Which of 13 films that contain selenium has an ionisation energy of 4.25 eV, within 0.07 eV? Calculations with PBEsol in VASP 6.6.1 are run for one candidate at a time.

The table below lists the mean nearest-neighbour distance for each candidate. These values come from earlier calculations.

| candidate | crystal structure | film | mean nearest-neighbour distance (Å) |
|---|---|---|---|
| Mg2Zn3Se2S3(11-20) | R3m | 5.9 Å | 2.3442 |
| SnSe(001) | rock salt | 8.9 Å | 2.8783 |
| Hf2SeO3(100) | – | 10 Å, Se at the surface | 2.1146 |
| KHgSe(001) | – | 7 Å, K at the surface | 2.9252 |
| Hf5Se2O8(100) | – | 12 Å, Se at the surface | 2.1079 |
| Bi3SbTe3Se3(010) | Cm | 4.2 Å | 2.6996 |
| Sn2Pb3Te3Se2(010) | Imm2 | 9.4 Å | 2.9895 |
| HgPb3Te3Se(010) | Amm2 | 18.2 Å | 2.8671 |
| SnPbSeS(11-20) | R3m | 8.4 Å | 2.6953 |
| BaSe(001) | rock salt | 16.4 Å | 3.2439 |
| ZnHgSeS(11-20) | P3m1 | 6.1 Å | 2.3938 |
| ZnCd4Te4Se(11-20) | R3m | 8.9 Å | 2.6686 |
| MgHgTeSe(11-20) | P3m1 | 6.7 Å | 2.6102 |

In films that contain selenium, the ionisation energy and the mean nearest-neighbour distance have mostly varied in opposite directions in earlier results. The search relies on this tendency when choosing candidates. First, Bi3SbTe3Se3(010) is examined. Its ionisation energy is 4.88 eV. The target lies below this value. The next crystal should have a larger mean nearest-neighbour distance, and Sn2Pb3Te3Se2(010), at 2.9895 Å, is chosen. Its result is 4.23 eV. At 4.23 eV, the value for Sn2Pb3Te3Se2(010) is close enough to 4.25 eV. The search is complete after two runs.